Among 11 crystals with the spinel structure, one with a minimum direct gap of 1.37 eV, within 0.09 eV, is sought. Calculations with r2SCAN in VASP 6.6.1 are run one candidate at a time.

The formation energy of every candidate is known from earlier calculations. We list them below.

\begin{tabular}{lr}
\hline
candidate & formation energy (eV/atom) \\
\hline
CaCo2Se4 & -0.6456 \\
Y2CdS4 & -1.9685 \\
Sc2CdO4 & -3.1395 \\
La2CdS4 & -1.9272 \\
MgSc2S4 & -2.0744 \\
CaCo2O4 & -1.8361 \\
MgAl2O4 & -3.3202 \\
Au2MoO4 & -0.8525 \\
MgRh2O4 & -1.5383 \\
CaIn2O4 & -2.2734 \\
CdAl2O4 & -2.7359 \\
\hline
\end{tabular}

We choose candidates using a trend in earlier results for crystals with the spinel structure. In these, the minimum direct gap is mostly smaller when the formation energy is higher.

1. The search begins with CaCo2O4. Its minimum direct gap is 1.82 eV.
2. This is too high, so the next candidate has a higher formation energy: MgRh2O4, with -1.5383 eV/atom. It gives 1.56 eV.
3. Since the value is too high, we move to a higher formation energy. The candidate is Au2MoO4 (-0.8525 eV/atom), which gives 0.74 eV.

This search closes without a result. The target is 1.37 eV. The results so far place the wanted formation energy between -1.5383 eV/atom and -0.8525 eV/atom. No untried candidate has a value there. The best result was 1.56 eV, for MgRh2O4.